# Mean nearest-neighbour distance of Fe3GeSn (R3m) as a function of biaxial strain in the (0001) plane

Calculations with PBE, carried out in the unnamed code, are used to find the biaxial strain in the (0001) plane that brings the mean nearest-neighbour distance of Fe3GeSn (R3m) to 2.548 Å, within 0.002 Å. Calculations are available only at the following settings: -2.25, -1.5, -0.75 and 0 %.

The first run, at 0 %, gives 2.553 Å. Given that stretching a crystal usually moves its atoms apart, and that the present result is too high, the search continues with −1.5 %. The value there is 2.532 Å. Between −1.5 % and 0 % the target must be crossed. At −0.75 %, in that interval, the result is 2.542 Å. The target of 2.548 Å lies between the results for the neighbouring settings −0.75 % and 0 %, but neither result is within the tolerance. The closest is 0 %, with 2.553 Å. A straight line between the two results reaches the target at about −0.34 %.